One at a time, candidates from 15 crystals of space group Cm are calculated with SevenNet-0+D3(BJ) in SevenNet until one shows a mean nearest-neighbour distance of 3.023 Å, within 0.040 Å.

For all candidates, the mean atomic mass is known beforehand. It is listed below.

| candidate | mean atomic mass (u) |
|---|---|
| YSc4InN6 | 39.0 |
| In2Te3 | 122.5 |
| Bi2Te2Se | 150.4 |
| YSc4AlN6 | 31.6 |
| ZnSnO2 | 54.0 |
| ZnCd2HgTe4 | 125.1 |
| Al2GaInO6 | 33.5 |
| HgCdTe2 | 142.1 |
| AlB5AsN5 | 18.8 |
| PtSn2SeS5 | 74.6 |
| Bi3SbTe4S2 | 132.3 |
| AlGa2Tl3TeSe5 | 108.5 |
| Zn5HgSe2S4 | 67.8 |
| YSc4GaN6 | 35.2 |
| Nb2O5 | 38.0 |

The choice of candidates rests on earlier results for crystals of space group Cm: in these, a higher mean atomic mass usually comes with a larger mean nearest-neighbour distance.

1. The first candidate is HgCdTe2, whose mean nearest-neighbour distance comes out as 2.829 Å.
2. The result is too low. The next candidate therefore has a higher mean atomic mass: Bi2Te2Se, at 150.4 u, which gives 3.018 Å.

With this result the search is complete after two runs, and this crystal is the one sought.